Calculations with PBEsol in VASP 6.6.1 are used to find, among 12 crystals of three elements, one whose refractive index equals 2.25 within 0.04. One candidate is calculated at a time.

Each candidate's band gap has already been calculated. The values are given in the table below.

| candidate | structure | band gap (eV) |
|---|---|---|
| Na3AsS4 | P-42_1c | 1.405 |
| Li2TiO3 | C2/c | 2.458 |
| SrMgO4 | P2_1/c | 2.611 |
| LiGaSe2 | I-42d | 2.118 |
| ScTaO4 | P-1 | 3.377 |
| Cs2BrCl | P4/mmm | 4.664 |
| CaBrCl | P-42_1m | 4.702 |
| SrHfO3 | I4/mcm | 4.073 |
| Si3SnC4 | P-43m | 1.688 |
| ZrTi3O8 | I-42m | 2.487 |
| MgTiO3 | R3c | 3.423 |
| Ti3GeO8 | C2 | 3.509 |

The choice of candidate is guided by earlier results for crystals of three elements: where the band gap is larger, the refractive index is mostly lower.

For CaBrCl, the first crystal calculated, the refractive index is 1.75. This result is too low. A crystal with a smaller band gap is therefore next. This is ScTaO4, with a band gap of 3.377 eV. It gives 2.34. The straight line through the two most recent results reaches the target at a band gap of about 3.579 eV. Ti3GeO8, whose band gap of 3.509 eV is nearest, yields 1.71. Too low, so the search moves to a smaller band gap. MgTiO3, with 3.423 eV, gives 2.27. With this result the target of 2.25 is met within the tolerance, and this crystal is therefore the answer.